### Search among crystals that contain aluminium for a given minimum direct gap

Which of 12 crystals that contain aluminium has a minimum direct gap of 2.164 eV, within 0.100 eV? We calculate the minimum direct gap for one candidate at a time with WC in PySCF. The structures used here come from an earlier relaxation with PBE.

For all candidates, the mean atomic mass is known in advance:

| candidate | structure | mean atomic mass (u) |
|---|---|---|
| ScAl2GaN4 | Pm | 28.1 |
| AlBN2 | P3m1 | 16.5 |
| ScAl2InN4 | Pm | 33.7 |
| AlInP2 | R3m | 50.9 |
| AlN | zinc blende | 20.5 |
| GaAlN2 | P-4m2 | 31.2 |
| Al6GaBP8 | P-42m | 30.6 |
| Al5AgSe8 | F-43m | 62.5 |
| Al4SbAsP2 | Pmm2 | 45.8 |
| ScAlCu2O4 | P-3m1 | 32.9 |
| AlIn3As2P2 | Amm2 | 72.9 |
| Al6GaBN8 | P-42m | 22.2 |

Among crystals that contain aluminium, a higher mean atomic mass mostly goes with a smaller minimum direct gap. Earlier results show this, and the search uses it. First candidate: Al6GaBN8. Result: 3.177 eV. Too high. We pick a candidate with a higher mean atomic mass, ScAl2InN4 (33.7 u). The result is 2.231 eV. This is the crystal the search looked for.